The volume per atom of 12 crystals that contain lead is to be calculated with r2SCAN in VASP 6.6.1, one candidate at a time, until one meets 14.2 Å³ within 0.8 Å³. Each candidate's mean atomic mass, already known, appears in the table below.

| candidate | mean atomic mass (u) |
|---|---|
| Ga5GePb2 (P3m1) | 104.5 |
| CaPb2TeO6 (Fm-3m) | 67.8 |
| MgCdPb2O4 (P4mm) | 76.9 |
| Zn4Cd2SnPbTe8 (Pm) | 114.6 |
| Si2SnPbO8 (Imm2) | 42.5 |
| Cs2SnPbBr2Cl4 (I4/mmm) | 89.3 |
| CuAgHgPbS4 (I-4) | 88.4 |
| Pb2OF2 (P4_2/nmc) | 93.7 |
| MgPb2TeO6 (Fm-3m) | 66.2 |
| AlPbAsSe (P4/mmm) | 97.0 |
| CoSnPb (Ima2) | 128.3 |
| RhPb (CsCl type) | 155.1 |

Previous results for crystals that contain lead suggest that their volume per atom mostly rises with the mean atomic mass, being larger where the mean atomic mass is higher. This relation guided which candidates were tried.

1. Starting with Ga5GePb2, the calculated volume per atom is 25.1 Å³.
2. The result is above the target, so MgPb2TeO6, with a lower mean atomic mass of 66.2 u, is calculated next and gives 12.7 Å³.
3. From the last two results, a linear estimate suggests a mean atomic mass of about 70.8 u. Among the remaining crystals, CaPb2TeO6 (67.8 u) lies nearest and gives 14.1 Å³.

The search thus ends with this crystal as the one that was sought.